Identification of a crystal with a prescribed effective electron mass among crystals of space group Imm2

To identify which of 12 crystals of space group Imm2 reaches an effective electron mass of 0.802 mₑ within 0.030 mₑ, the effective electron mass is calculated candidate by candidate with PBE as implemented in VASP 6.6.1. The following table lists the candidates together with their band gap, taken from earlier calculations.

```
candidate   band gap (eV)
Zn3Cd4Se7            0.60
Zn3Cd4S7             1.24
Na2Sb2SeO3           1.06
Zn3Cd4Te7            0.66
YNbO4                3.85
Zn3TeSeS             0.98
Al2B3PN4             0.95
YScAl3N5             1.07
MnCd4Te5             0.46
Zn3SO2               0.49
NaLaTi2O6            2.07
MgZn2Hg2S5           0.98
```

Earlier results for crystals of space group Imm2 show that those with a larger band gap mostly have a larger effective electron mass. This trend was used to guide the choice of candidates.

A value of 1.171 mₑ is found for the first candidate, YNbO4.

This result is too high, so a crystal with a smaller band gap is taken next: NaLaTi2O6, with a band gap of 2.07 eV. It gives 0.817 mₑ.

This crystal is therefore the one that was sought, and the search was concluded after two runs.